## Screening films with (110) faces that contain sulfur by electron affinity

I am looking for a crystal among 12 films with (110) faces that contain sulfur whose electron affinity is 4.77 eV, within 0.07 eV. Each candidate is calculated in turn with LDA in GPAW 26.7.0. The structures used here come from earlier relaxations with PBEsol.

For each candidate, the table below lists the band gap from earlier calculations.

| candidate | crystal structure | film | band gap (eV) |
|---|---|---|---|
| AgGaS2(110) | I-42d | 16.0 Å | 1.341 |
| Hg3SeS2(110) | – | 12 Å, Se at the surface | 0.282 |
| Pb2SeS(110) | P4/mmm | 9.0 Å | 0.588 |
| Hf3Sn3S10O2(110) | – | 8 Å, O at the surface | 0.694 |
| Hf3Sn3Se2S10(110) | – | 8 Å, Se at the surface | 0.663 |
| HfSnS4(110) | – | 8 Å, S at the surface | 0.819 |
| ZnS(110) | zinc blende | 5.7 Å | 2.311 |
| Hf3Sn3Te2S10(110) | – | 8 Å, Te at the surface | 0.258 |
| Hg2SeS(110) | Pmc2_1 | 3.7 Å | 0.969 |
| TiSnS4(110) | Imma | 12.5 Å | 0.375 |
| Zn2SeS(110) | – | 8 Å, S at the surface | 1.860 |
| CdS(110) | zinc blende | 10.4 Å | 1.404 |

Earlier results for films with (110) faces that contain sulfur show that those with a larger band gap mostly have a smaller electron affinity. This guides the choice of the next candidate. Starting with ZnS(110), the electron affinity is 3.93 eV. The value falls short, so I move to CdS(110), where the band gap is smaller (1.404 eV). It gives 4.74 eV. With this, the crystal that meets the target of 4.77 eV is found, and the search ends.